**Finding the strain along [010] under uniaxial stress that gives Si4GeC5 (Cm) a set mean nearest-neighbour distance**

We want the strain along [010] under uniaxial stress at which the mean nearest-neighbour distance of Si4GeC5 (Cm) reaches 1.898 Å, within 0.001 Å. PBE calculations in GPAW 26.7.0 answer this. We restrict the search to the settings we can compute, which are -1.5, 0, +1.5 and +3 %.

Run one uses +1.5 % and yields 1.906 Å. Here stretching a crystal usually moves its atoms apart. Our result is too high, so 0 % is the sensible next step. It yields 1.904 Å. The value moves toward the target but stops short. We push on to −1.5 %. This gives 1.898 Å. This lies within the tolerance of the target, so the search ends.